### Searching crystals of 5 elements for a given longitudinal speed of sound

Among 10 crystals of 5 elements, we are looking for one with a longitudinal speed of sound of 4.01 km/s, within 0.05 km/s. We compute the longitudinal speed of sound for one crystal after another, using Stillinger-Weber in LAMMPS 22 Jul 2025. Each candidate's mean nearest-neighbour distance is already known from earlier calculations, and the table collects them:

| candidate | mean nearest-neighbour distance (Å) |
|---|---|
| Zn3Cd2HgTe3Se3 (P31m) | 2.595 |
| Zn3Hg3TeSe3S2 (P31m) | 2.472 |
| ZnCd3Te2SeS (Cm) | 2.545 |
| ZnCdHg2SeS3 (Pmm2) | 2.460 |
| Cd2HgTeSeS (C2) | 2.616 |
| Zn2Cd2TeSeS2 (Fmm2) | 2.478 |
| Zn2Cd4Te4SeS (C2) | 2.615 |
| Cd3Hg3Te3SeS2 (Cm) | 2.615 |
| Zn2Cd2TeSeS2 (P-42_1m) | 2.492 |
| ZnHg3Te2SeS (Cm) | 2.567 |

Among crystals of 5 elements, earlier results show that a larger mean nearest-neighbour distance mostly comes with a lower longitudinal speed of sound. This guides which candidate we try next.

Starting with Zn2Cd2TeSeS2 (Fmm2), the longitudinal speed of sound is 4.60 km/s. The result exceeds the target, so a larger mean nearest-neighbour distance is needed. ZnHg3Te2SeS has 2.567 Å and gives 3.23 km/s. This is below the target. The next crystal is Zn2Cd2TeSeS2 (P-42_1m), whose mean nearest-neighbour distance of 2.492 Å is smaller. It gives 4.60 km/s. Too high. ZnCd3Te2SeS, whose mean nearest-neighbour distance is 2.545 Å, is larger in mean nearest-neighbour distance and gives 3.98 km/s. That matches the target of 4.01 km/s, and we can stop after four runs.